For ZrSiS (P4/nmm), the question is which share of Zr replaced by Hf yields a density of 6.32 g/cm³, within 0.20 g/cm³. The answer is sought through PBEsol calculations performed with VASP. Results can be obtained at 0, 25, 50, 75 and 100 %. Intermediate or additional settings are not available.

The search begins at 25 %, which gives 5.81 g/cm³. The first value lies below the target. To determine which way to proceed, a second calculation is made at 75 %, giving 7.38 g/cm³.

From the last two runs, a linear estimate puts the target at approximately 41 %. The nearest setting that can be used is 50 %, which gives 6.59 g/cm³. Between 25 % and 50 %, two neighbouring settings, the result passes through the target of 6.32 g/cm³. Neither setting, however, gives a value within the tolerance, so the search finds no match. The nearest value is 6.59 g/cm³, obtained with 50 %. Interpolating linearly gives an estimate of about 41 % for the target.